# Finding the share of Mg replaced by Cd at which Mg3As2 (Pn-3m) reaches the wanted lattice parameter a

The task is to find the share of Mg replaced by Cd giving Mg3As2 (Pn-3m) a lattice parameter a of 6.1753 Å, to within 0.0060 Å. Runs are done with r2SCAN in the unnamed code. Only the settings 0, 16.7, 50, 83.3 and 100 % are available for runs.

The first run, at 100 %, gives 6.3805 Å. Since the first run, at an extreme setting, came out too high, settings on only one side are left. Next: 83.3 %, giving 6.3405 Å.

A straight line through the last two runs reaches the target at about 14 %. The nearest available setting, 16.7 %, gives 6.1935 Å. Right direction, too short a step. We continue to 0 % and get 6.1630 Å. No setting meets the target. 0 % and 16.7 % are neighbours and bracket 6.1753 Å, yet both miss the tolerance. Closest: 0 %, at 6.1630 Å. Linear interpolation places the target near 7 %.